Which of 14 films with (001) faces that contain oxygen has a band gap of 2.54 eV within 0.20 eV? To answer this, candidates were calculated one after another using LDA as implemented in CP2K 2026.2.

The mean nearest-neighbour distance of each candidate, as known from earlier calculations, is listed in the table below.

| candidate | crystal structure | film | mean nearest-neighbour distance (Å) |
|---|---|---|---|
| GeO2(001) | rutile | 8.7 Å | 1.794 |
| TiO2(001) | Pbcn | 9.8 Å | 1.818 |
| Al2Ge2O7(001) | C2/c | 13.7 Å | 1.722 |
| SiGeO4(001) | P2_1/c | 7.0 Å | 1.688 |
| Ti3SeO5(001) | – | 14 Å, Se at the surface | 1.876 |
| CaMgZnO3(001) | – | 9 Å, Ca at the surface | 2.096 |
| Zr3Si3Se4O8(001) | – | 8 Å, Se at the surface | 1.865 |
| KClO4(001) | – | 7 Å, O at the surface | 1.668 |
| ZrSiO4(001) | – | 8 Å, O at the surface | 1.727 |
| Ti2SeO3(001) | – | 9 Å, Se at the surface | 1.905 |
| MgZnCuO3(001) | – | 9 Å, Cu at the surface | 2.014 |
| MgZnCdO3(001) | – | 9 Å, Cd at the surface | 2.094 |
| AlGaO3(001) | C2/m | 11.1 Å | 1.773 |
| ZrTiO4(001) | P2/c | 10.3 Å | 1.921 |

Earlier results for films with (001) faces that contain oxygen show that those with a larger mean nearest-neighbour distance mostly have a smaller band gap, and this trend was used to guide the choice of candidates.

The first calculation, for KClO4(001), yields a band gap of 5.42 eV. Being above the target, this result points to a larger mean nearest-neighbour distance. ZrTiO4(001), with 1.921 Å, was therefore calculated next and gives 2.21 eV. The last two results, connected by a straight line, point to a mean nearest-neighbour distance of around 1.895 Å. Of those remaining, Ti2SeO3(001) lies nearest at 1.905 Å and yields 1.51 eV. The calculation for Ti2SeO3(001) runs counter to the rule of thumb, indicating that factors other than the mean nearest-neighbour distance also play a role. Being below the target, this result points to a smaller mean nearest-neighbour distance. TiO2(001), with 1.818 Å, was therefore calculated next and gives 2.50 eV. This is the crystal sought, identified after four runs.